Which of 10 crystals that contain lithium has a density of 4.8 g/cm³, within 0.1 g/cm³? The density is calculated with PW91 in GPAW 26.7.0, one candidate at a time. Known values of the mean atomic mass for the candidates are listed here.

```
candidate	structure	mean atomic mass (u)
Li3Ga	Fm-3m	22.6
LiPSe2	Cc	49.0
LiNiIO6	P312	32.1
LiAl2Co	Heusler	30.0
LiSbSe2	P2_1/m	71.7
Li3Pb	Fm-3m	57.0
Li2Be2TeC	P4mm	28.6
Li3Pd	I4/mmm	31.8
Li3In	I4/mmm	33.9
LiTlGe	P6_3mc	94.6
```

For crystals that contain lithium, earlier results link mean atomic mass and density: where the mean atomic mass is higher, the density is mostly higher. This trend guides the choice.

For the first candidate, LiNiIO6, the result is 4.6 g/cm³. This is too low, so the next candidate has a higher mean atomic mass: Li3In, at 33.9 u. It gives 3.0 g/cm³. The rule of thumb fails for Li3In, whose result moved away from the target. The mean atomic mass is therefore not the only thing that counts. To bring the value up, LiSbSe2 is chosen (mean atomic mass 71.7 u, higher). Result: 4.8 g/cm³. LiSbSe2 meets the target with 4.8 g/cm³.